The task: among 14 crystals that contain calcium, find one with an elastic constant C11 of 343.1 GPa, within 10.0 GPa. Each candidate takes a MACE-MPA-0 calculation in MACE, run one after another. From earlier calculations we already know the formation energy for each candidate:

```
candidate            formation energy (eV/atom)
CaIn2Se4 (I-42m)                         -0.900
CaAlCdSi2 (P3m1)                         -0.150
Ca3In3CdPb (R-3m)                        -0.247
CaSiGe (R3m)                             -0.437
Ca2TiTaO6 (Fm-3m)                        -3.118
CaNiAuP2 (I-4m2)                         -0.546
CaTiSO2 (P4/mmm)                         -2.553
Ca4Te3Se (P-4m2)                         -1.512
CaLi4Se2I2 (P4/mmm)                      -1.345
Ca2MgP2O8 (R-3m)                         -2.862
CaZrSO2 (P4/mmm)                         -2.640
CaPb3 (Cu3Au type)                       -0.322
Ba3CaN2O (P4/mmm)                        -0.996
CaO (rock salt)                          -3.096
```

We can use a trend from earlier results: in crystals that contain calcium, a higher formation energy usually comes with a lower elastic constant C11.

1. Candidate one is Ca4Te3Se, and its elastic constant C11 is 20.4 GPa.
2. This lies below the target. A crystal with a lower formation energy comes next, namely Ca2TiTaO6 (-3.118 eV/atom), and the result is 342.4 GPa.

This is the crystal we were looking for.